For AlH3 (R-3c), the biaxial strain in the (10-10) plane is sought at which the minimum direct gap equals 3.519 eV within 0.020 eV. All runs use r2SCAN in VASP. Of all possible settings, only -2.25, -1.5, -0.75 and 0 % are covered by calculations.

The first run, at 0 %, gives 3.160 eV. Too low a value at the very first setting, which lies at one end of the range, leaves settings on one side only. Of these, -0.75 % is tried next and gives 3.286 eV.

The last two runs, joined by a straight line, point to roughly -2.14 %. -2.25 % is the closest setting available and yields 3.532 eV. The search is complete after three runs, since the result lies within the tolerance.